## Co3Rh (P-6m2): search over strain along [0001] under uniaxial stress for a target Fermi velocity

Using LDA in GPAW, I vary the strain along [0001] under uniaxial stress until the Fermi velocity of Co3Rh (P-6m2) is 2.617 ×10⁵ m/s to within 0.006 ×10⁵ m/s. The structures are not relaxed at this level. I took them from a PBEsol relaxation done beforehand. The settings open to me are -1, -0.5, 0, +0.5 and +1 %, and nothing else.

At 0 % the result is 2.572 ×10⁵ m/s. The value is below the target. To find out which way to move, I ran −0.5 %, which gives 2.542 ×10⁵ m/s. Further from the target than before. On the other side, +0.5 % gives 2.603 ×10⁵ m/s. Right direction, not far enough. Next is +1 %, further on, which gives 2.633 ×10⁵ m/s. End of search, no setting found. The results for the neighbouring settings +0.5 % and +1 % bracket 2.617 ×10⁵ m/s, yet both miss the tolerance. Best is +0.5 %, giving 2.603 ×10⁵ m/s. By linear interpolation the target would sit near +0.73 %.